We determine, with PBE in VASP 6.6.1, the strain along [010] under uniaxial stress at which MnFe2Ni7Pd2 (Pmm2) attains a density of 9.049 g/cm³ to within 0.004 g/cm³. Calculations are available only at -1.6, -0.8, 0, +0.8 and +1.6 %.

We begin at 0 % and obtain 9.068 g/cm³. The value is too high. Since stretching a crystal usually lowers its density, the next setting is +1.6 %, which gives 9.024 g/cm³.

The linear estimate is about +0.69 %. Its nearest available setting, +0.8 %, returns 9.047 g/cm³. The result lies within tolerance, so the search stops after three runs.